Locating a crystal with a set minimum direct gap among sheets that contain selenium

Sought: one of 9 sheets that contain selenium with a minimum direct gap of 1.180 eV, within 0.040 eV. Candidates are calculated one at a time with rev-vdW-DF2 in CP2K 2026.2.

The table gives the mean nearest-neighbour distance of every candidate from earlier calculations.

```
candidate,form,mean nearest-neighbour distance (Å)
WMoSe3S,single layer,2.4773
HfPt3Te4Se4,single layer,2.6252
Bi2TeSe2,2 layers,2.9933
BiSbAs2Te3Se3,single layer,2.8007
WMoSeS3,single layer,2.4327
GeBi2Te3Se,single layer,3.0102
WMoSe4,single layer,2.5497
Sn2Se3S,2 layers,2.7041
ZrSeS,4 layers,2.6150
```

The choice is guided by earlier results for sheets that contain selenium: a larger mean nearest-neighbour distance usually comes with a smaller minimum direct gap.

1. The first candidate is WMoSeS3, with a minimum direct gap of 1.636 eV.
2. Too high. Next is a crystal with a larger mean nearest-neighbour distance: HfPt3Te4Se4, at 2.6252 Å. It gives 0.556 eV.
3. Drawing a straight line through the two most recent results points to a mean nearest-neighbour distance of roughly 2.5140 Å. Among the candidates left, WMoSe4 lies closest, at 2.5497 Å, and its calculation returned 1.482 eV.
4. The last two results, joined by a straight line, suggest a mean nearest-neighbour distance of about 2.5743 Å. The nearest candidate still available is ZrSeS at 2.6150 Å. It gives 1.190 eV.

The result is within the tolerance. This crystal is the one sought, found after four runs.